At which pressure does the lattice parameter c of ZnTe (P6_3mc) reach 20.87 Å, to within 0.02 Å? Calculations with Stillinger-Weber in LAMMPS can answer that. Not every setting is open to calculation. Runs can be carried out at 0, 1, 2 and 4 GPa only.

Starting at 0 GPa, the calculation gives 21.14 Å.

The result so far is too high, and physics points the way: pressure usually shortens the lattice parameters. Moving accordingly to 2 GPa gives 20.88 Å.

Close enough: the search is complete.